Bi4PIO4 (C2/m): choosing the biaxial strain in the (001) plane to obtain a given density

The question is at which biaxial strain in the (001) plane the density of Bi4PIO4 (C2/m) reaches 8.951 g/cm³, to within 0.010 g/cm³. Calculations with VASP at the PBEsol level are used to answer it. Calculations are, however, available only at -0.75, 0, +0.75 and +1.5 %, so the answer must be drawn from these settings alone.

Starting at 0 %, one obtains 9.119 g/cm³. Because stretching a crystal usually lowers its density, a value that is too high indicates which side of the range to explore. The next run, at +1.5 %, yields 8.952 g/cm³. The result lies within the tolerance, so no further runs are needed.